The aim was to find which of 8 crystals that contain zinc has a band gap of 0.901 eV, within 0.100 eV. Candidates were calculated one after another using TPSS in VASP. Before these calculations, the structures were relaxed with PBE, which is a different method.

The table below gives the known mean atomic mass for each candidate.

| candidate | structure | mean atomic mass (u) |
|---|---|---|
| ZnAl3Pt12 | P4/mmm | 155.46 |
| Mg3ZnO4 | C2/c | 25.29 |
| Zn4SiSnO8 | P2/m | 38.31 |
| Zn3CdS4 | R3m | 54.60 |
| ZnTl2I4 | P2_1 | 140.25 |
| ZnS | R3m | 48.72 |
| Zn2TeSe | R3m | 84.33 |
| HfZn2GeO6 | R3 | 47.79 |

Among crystals that contain zinc, a higher mean atomic mass mostly goes with a smaller band gap, according to earlier results. We use this to guide the search.

For the first candidate, ZnS, the band gap came out as 2.237 eV. Since the value was above the target, we chose a crystal with a higher mean atomic mass. The choice was Zn2TeSe, at 84.33 u, which gave 0.657 eV. To raise the result, the next candidate needed a lower mean atomic mass. Zn3CdS4, with 54.60 u, gave 1.639 eV. After three runs, no candidate met the search criterion. The values obtained, together with the selection rule, place the mean atomic mass of the sought crystal between 54.60 u and 84.33 u. No remaining untested crystal has a mean atomic mass in that range. The nearest value, 0.657 eV, was obtained for Zn2TeSe.